The task is to find, among 10 crystals of 5 elements, one with a Debye temperature of 481.6 K within 10.0 K. Candidates are calculated one after another using PET-MAD-S 1.6 in UPET. For each candidate the volume per atom is known from earlier work, and the values are shown below.

| candidate | structure | volume per atom (Å³) |
|---|---|---|
| Al3In3Sb2AsP3 | P1 | 25.958 |
| Al2Ga3InAs2N4 | P1 | 14.774 |
| CuAgHgGeS4 | I-4 | 21.457 |
| Al3In3Sb2AsP3 | Amm2 | 25.928 |
| CaAlInTe2S2 | C2 | 31.097 |
| Al5GaIn2As5N3 | Pm | 18.439 |
| Si4GeSnPbC5 | Pm | 13.981 |
| Al3GaBi2SbP | Cm | 28.112 |
| Li2LaYCu4P4 | P-3m1 | 15.564 |
| Na3Sc3Ag6AsP5 | P3 | 18.522 |

For crystals of 5 elements, previous calculations suggest that as the volume per atom rises, the Debye temperature tends to fall. We choose the next candidate on that basis.

1. First, Si4GeSnPbC5 is calculated, giving a Debye temperature of 558.8 K.
2. To bring the value down, we pick a crystal with a larger volume per atom: Al5GaIn2As5N3, at 18.439 Å³. This gives 396.4 K.
3. From a straight line through the two most recent results, we need a volume per atom of about 16.100 Å³. Li2LaYCu4P4, with 15.564 Å³, is the closest of the remaining candidates and gives 400.8 K.
4. Since the value is too low, we try Al2Ga3InAs2N4, whose volume per atom is smaller at 14.774 Å³. The result is 487.9 K.

That matches the target of 481.6 K within the tolerance, and the search is complete after four runs.